Calculations with PBE in VASP were used to find at which thickness of a film with (11-20) faces the minimum direct gap of ZnHg2SeS2 (P3m1) came to 1.54 eV, within 0.04 eV. No runs were possible at settings other than 4.2, 6.2, 8.3 and 10.4 Å.

The starting point was 10.4 Å, where the value came out as 0.78 eV.

Starting from an extreme setting gave a value that was too low. With every remaining setting on one side, 6.2 Å was tried next, and the result was 1.16 eV.

This moved toward the target without reaching it, so the search continued in the same direction to 4.2 Å, which gave 1.56 eV.

Since this lay within the tolerance, the search was complete.